Search among 12 crystals that contain indium for an elastic constant C11 of 281.27 GPa, within 10.00 GPa. Method: MACE-MPA-0+D3(BJ) in MACE, one candidate per run. The mean nearest-neighbour distance of each candidate is known from earlier calculations:

\begin{tabular}{lrr}
\hline
candidate & structure & mean nearest-neighbour distance (Å) \\
\hline
NaSrIn3P4 & P-43m & 2.6391 \\
AlInO3 & R-3 & 1.9373 \\
Sc4Al2GaInO12 & R3 & 1.9611 \\
In2CdSnO6 & P-3m1 & 2.1311 \\
In4SbAs2P & P3m1 & 2.6371 \\
BaNaIn3P4 & P-43m & 2.6503 \\
Al2GaInSb4 & P-42m & 2.6813 \\
In2SeS & P-6m2 & 2.5970 \\
YScInN3 & P3m1 & 2.3205 \\
In2SeS & P-3m1 & 2.5965 \\
ScIn3O6 & R3 & 2.1137 \\
CuInS2 & R-3m & 2.2362 \\
\hline
\end{tabular}

Among crystals that contain indium, a larger mean nearest-neighbour distance mostly goes with a lower elastic constant C11, according to earlier results. The search uses this.

BaNaIn3P4 is calculated first: 54.51 GPa. The value is too low. ScIn3O6, with a smaller mean nearest-neighbour distance of 2.1137 Å, comes next and gives 274.29 GPa. This crystal satisfies the search for 281.27 GPa. Total: two runs.